### W (bcc): adjusting pressure to reach a set density

The question was at which pressure the density of W (bcc) reaches 19.301 g/cm³, within 0.020 g/cm³. We answered it with PBE calculations in CP2K. The possible settings were 0, 2, 4 and 8 GPa, and runs were restricted to these.

The search began at 0 GPa. The result was 19.050 g/cm³. Because pressure raises the density and the last result was too low, the next setting followed directly: 4 GPa. Its run gave 19.296 g/cm³. The value was within the tolerance, so we stopped after two runs.